### Which of the films with (11-20) faces has the wanted surface energy

Here is a search problem. Which of these 9 films with (11-20) faces has a surface energy of 0.983 J/m² to within 0.070 J/m²? We answer it with SevenNet at the SevenNet-l3i5 level, one candidate after another.

Earlier calculations give the mean nearest-neighbour distance for each candidate, as listed here.

```
candidate,crystal structure,film,mean nearest-neighbour distance (Å)
AlGa2In2P5(11-20),R3m,7.9 Å,2.3923
Hf3N2(11-20),R-3m,6.4 Å,2.1281
AlInSbP(11-20),R3m,8.4 Å,2.5182
La2MgHfO6(11-20),R-3,5.7 Å,2.0768
Cs2PtI3Cl3(11-20),R3m,12.1 Å,2.7520
CrMoCN(11-20),P3m1,7.0 Å,1.9120
AlGaSbP(11-20),R3m,6.2 Å,2.4383
Ti3NbAl2C2(11-20),P3m1,4.6 Å,2.2202
La2NiSi3(11-20),P-6m2,6.0 Å,2.5825
```

For films with (11-20) faces, earlier results show the mean nearest-neighbour distance and the surface energy mostly moving in opposite directions, so a larger mean nearest-neighbour distance suggests a lower surface energy. That guides our choice.

Starting with Ti3NbAl2C2(11-20), we get 2.313 J/m². Since the result exceeds the target, the next candidate has a larger mean nearest-neighbour distance. This is La2NiSi3(11-20) (2.5825 Å), which gives 0.957 J/m². That matches the target of 0.983 J/m², so the search ends with this crystal.